## Sr3HfTi2O9 (P4/mmm): reaching a target transverse strain by varying the strain along [001] under uniaxial stress

The question here is at which strain along [001] under uniaxial stress the transverse strain of Sr3HfTi2O9 (P4/mmm) reaches 0.6 %, within 0.1 %. Calculations with SevenNet-0 in SevenNet answer it. Keep in mind that we can only run the calculations at -2.4, -1.2, +1.2 and +2.4 %, so the answer has to be one of those settings.

The first run, at +2.4 %, gives -0.5 %. The current result is too low, and a crystal that is stretched in one direction usually shrinks across it. Putting those two together, the next setting to try was +1.2 %. It gave -0.3 %.

Still not there, although the change went the right way. The next setting is -1.2 %, further on, and it gives 0.3 %. A straight line through the last two runs reaches the target at about -2.4 %. The nearest setting available is -2.4 %, which gives 0.6 %. This is close enough to the target of 0.6 %, and the search ends after four runs.